At which strain along [1-100] under uniaxial stress does the density of states near the Fermi level of TiS (NiAs type) reach 0.51 states/eV per atom, within 0.01 states/eV per atom? We answer this with PBEsol calculations in CP2K. Our calculations admit no settings other than -3.6, -2.4, -1.2 and 0 %.

A first calculation at 0 % returns 0.58 states/eV per atom.

With the first run at the outermost setting and its value too high, all remaining settings lie on a single side. The calculation therefore continues with -1.2 %, which yields 0.55 states/eV per atom.

A linear estimate from the last two runs places the target near -2.8 %. We run at -2.4 %, the closest available setting, and obtain 0.51 states/eV per atom.

The value falls within the tolerance, which concludes the search.